Search for the strain along [1-100] under uniaxial stress that brings the minimum direct gap of AlIn5AsP5 (P3m1) to 0.68 eV, within 0.01 eV. The values are calculated with RPBE in SIESTA 5.4.2. The geometries come from an earlier relaxation with PBEsol. The set of possible settings is fixed. It consists of 0, +0.8, +1.6 and +2.4 %.

A first calculation at 0 % yields 0.77 eV. A value that is too high at an end setting leaves one direction open. The search takes that direction. +1.6 % gives 0.68 eV. The target was 0.68 eV. This result is within the tolerance, so the search ends.